## Control of maximum zone-centre phonon frequency without LO shift in ScPO4 (I4_1/amd) by biaxial strain in the (001) plane

At which biaxial strain in the (001) plane does the maximum zone-centre phonon frequency without LO shift of ScPO4 (I4_1/amd) reach 1034.97 cm⁻¹, within 0.80 cm⁻¹? This is answered by calculations with PBE in VASP. For this question, the available settings are -1, 0, +1 and +2 % only.

The first run, at 0 %, gives 1028.80 cm⁻¹.

This is too low. One run does not show which direction to take, so a second run is made at +1 %, giving 1023.11 cm⁻¹.

A straight line through the last two runs reaches the target at about -1.1 %. The nearest available setting is -1 %, which gives 1035.37 cm⁻¹.

This meets the target of 1034.97 cm⁻¹ within the tolerance. The search is complete.